# Finding the biaxial strain in the (111) plane that gives MnSi (P2_13) a chosen mean nearest-neighbour distance

The mean nearest-neighbour distance of MnSi (P2_13) is to be brought to 2.2882 Å, within 0.0010 Å, by choosing the biaxial strain in the (111) plane. PBE calculations in Quantum ESPRESSO 7.5 are used. The possible settings are 0, +1, +2 and +3 %. Values between them were not calculated.

The first run is made at 0 %. The result is 2.2793 Å. So far the value was too low. The search moved to +1 % because stretching a crystal usually moves its atoms apart. This run gave 2.2885 Å.

The value is within the tolerance of the target, so the search stopped. Between the runs, an interpolation puts exactly 2.2882 Å at about +0.97 %.